The aim is to find the pressure at which NbB2 (P6/mmm) has a c-axis product of resistivity and mean free path of 5.675 ×10⁻¹⁶ Ω m², to within 0.008 ×10⁻¹⁶ Ω m². Calculations were performed with PBEsol using the unnamed code. Results exist for the settings 0, 2, 4 and 6 GPa only. Intermediate settings were not computed.

A first calculation at 2 GPa gives 5.718 ×10⁻¹⁶ Ω m².

The value is too high, and a single point does not indicate the direction of change. A second run at 6 GPa gives 5.652 ×10⁻¹⁶ Ω m².

On a straight line through the last two results, the target lies at approximately 4.6 GPa. At 4 GPa, the closest available setting, the value is 5.674 ×10⁻¹⁶ Ω m².

This value lies within the tolerance of the target, and the search stops after three runs.